Tuning the maximum zone-centre phonon frequency without LO shift of LaAs (rock salt) through the pressure

This part of the report searches for the pressure that gives LaAs (rock salt) a maximum zone-centre phonon frequency without LO shift of 127.0 cm⁻¹, within 0.8 cm⁻¹, based on calculations with PET-OMat-S in UPET. Only the settings 0, 1, 2, 3 and 4 GPa were available for the runs.

Starting at 0 GPa, the calculation returns 110.5 cm⁻¹.

A value below the target was obtained in the first run, which used a setting at one end of the range. The search is therefore continued on the one remaining side, with 2 GPa. The result is 119.8 cm⁻¹.

According to a straight line through the last two points, the target lies at about 3.5 GPa. The nearest setting that can be used is 4 GPa, which gives 127.2 cm⁻¹.

This is close enough to the target of 127.0 cm⁻¹, so the search ended after three runs.